Here we search 10 crystals of three elements for one whose Debye temperature comes to 306.08 K within 9.00 K. Calculations with PET-OMat-S in UPET are run for one candidate at a time. To guide the search, we can use the mean atomic mass of each candidate, which is already known and given in the table.

| candidate | structure | mean atomic mass (u) |
|---|---|---|
| LuInCo2 | Pmma | 101.9 |
| Ni3Cu3Sn2 | Pmm2 | 75.5 |
| NaLi2As | Heusler | 27.9 |
| Ni2RuGe6 | P-3m1 | 72.7 |
| CoPdB2 | P2_1/m | 46.7 |
| In6Sb5N | P-4m2 | 109.3 |
| Co6SiGe2 | P-6 | 58.5 |
| Ni5RhMo2 | Amm2 | 73.5 |
| Al5In2N7 | I-4m2 | 33.0 |
| Ni7IrSi8 | Cm | 51.7 |

To choose among the candidates, we relied on a trend seen in earlier results for crystals of three elements: a higher mean atomic mass mostly goes with a lower Debye temperature.

We start with Ni5RhMo2. Its Debye temperature is 432.90 K.

The result is above the target. Following the rule of thumb, we turn to a higher mean atomic mass and try In6Sb5N (109.3 u), which gives 189.62 K.

If the result changes linearly with the mean atomic mass through the last two points, the target lies at about 92.2 u. We therefore take LuInCo2, whose mean atomic mass of 101.9 u is the closest left, and get 274.23 K.

That lies below the target, so we move to Ni3Cu3Sn2, which has a lower mean atomic mass of 75.5 u. The calculation gives 304.27 K.

That matches the target of 306.08 K, and so this crystal is the one sought. The search took four runs in total.